To find out which share of As replaced by Sb brought the Young's modulus of AlAs (zinc blende) to 106 GPa (within 2 GPa), I did a series of calculations in VASP 6.6.1 with r2SCAN+D3(BJ). The set of settings open to calculation was 0, 25, 50, 75 and 100 %, and nothing else.

I started at 75 %, which gave 89 GPa.

The value was below the target, but a single run gave no direction, so I tried 25 % as well. That gave 105 GPa. With that run inside the tolerance, the search was complete after two runs.